# Which of the point defects in crystals that contain phosphorus has the wanted maximum gap near the Fermi level

Target: a maximum gap near the Fermi level of 1.33 eV, within 0.05 eV. Candidates: 12 point defects in crystals that contain phosphorus. Each is calculated in turn with PBE+D3(BJ) in CP2K.

From earlier calculations, the distance to the site's neighbours is known for every candidate:

\begin{tabular}{lrrr}
\hline
candidate & crystal structure & defect & mean distance to neighbours (Å) \\
\hline
Al2SbP & P-4m2 & Te-doped, cell of 32 atoms & 2.7058 \\
AlInP2 & R3m & 25\% Sn & 2.6182 \\
AlInAsP & Pmm2 & 25\% S, −1.5\% biaxial strain in the (001) plane & 2.5355 \\
Ga2In3As2P3 & Cm & Si-doped, cell of 30 atoms & 2.5027 \\
AlGaInP3 & P3m1 & Cd-doped, cell of 36 atoms & 2.5548 \\
GaIn2AsP2 & P3m1 & Zn-doped, cell of 24 atoms & 2.4503 \\
AlP & zinc blende & Zn-doped, cell of 32 atoms & 2.3624 \\
In4AsP3 & Amm2 & S-doped, cell of 32 atoms & 2.6347 \\
Al3AsP2 & C222 & 12.5\% Se & 2.5229 \\
GaIn3AsP3 & Pmm2 & 8.33\% Cd & 2.5574 \\
GaP & I-4m2 & 25\% Zn, +1.5\% biaxial strain in the (001) plane & 2.3542 \\
Al4AsP3 & R3m & S-doped, cell of 32 atoms & 2.4329 \\
\hline
\end{tabular}

Earlier results for point defects in crystals that contain phosphorus show that those with a larger distance to the site's neighbours mostly have a smaller maximum gap near the Fermi level. This guides the choice of candidate.

Starting with AlInP2 with 25% Sn gives 0.33 eV. Since the value is too low, Zn-doped GaIn2AsP2 is tried next for its smaller distance to the site's neighbours of 2.4503 Å. It gives 0.42 eV. The result falls short of the target, so a crystal with a smaller distance to the site's neighbours follows. GaP with 25% Zn, with 2.3542 Å, gives 1.35 eV. This crystal meets the target of 1.33 eV, and the search ends after three runs.